The question addressed here is what share of As replaced by P gives ScAs (rock salt) an entropy at 298 K of 22.7 J/(K·mol of atoms), to within 0.3 J/(K·mol of atoms). Each step is a calculation with PBEsol, carried out in Quantum ESPRESSO 7.5. The available settings are limited to 0, 25, 50, 75 and 100 %.

Run 1 is at 75 % and gives 24.5 J/(K·mol of atoms). As the result exceeds the target and one run cannot indicate the way to go, a further calculation is done at 100 %, with a result of 22.9 J/(K·mol of atoms). That lies close enough to 22.7 J/(K·mol of atoms), and the search stops after two runs.